## Share of In replaced by Al as a control on the mean nearest-neighbour distance of In6SbAs3P2 (Cm)

Using r2SCAN in VASP, we searched for the share of In replaced by Al giving a mean nearest-neighbour distance of 2.4525 Å for In6SbAs3P2 (Cm), to within 0.0040 Å. The available runs covered 0, 16.7, 66.7, 83.3 and 100 % and no other settings.

The search began at 100 %, with a result of 2.4240 Å.

Because the first run, at an extreme setting, already gave a value that was too low, the search could only move in one direction. 66.7 % came next and gave 2.4522 Å. This was within the tolerance, and the search ended after two runs.